Task: find the thickness of a film with (110) faces at which the ionisation energy of InAs (zinc blende) reaches 5.29 eV, within 0.01 eV. Calculations use HSE06 in VASP. The crystal structures were relaxed beforehand with PBEsol. Results can be obtained only for 4.3, 8.6, 12.9 and 17.2 Å.

First run, at 4.3 Å: 5.48 eV.

Too high on the first run, which used an end setting. The remaining settings all lie on one side. Next: 8.6 Å. Result: 5.28 eV.

The result is close enough to 5.29 eV. The search ends here, after two runs.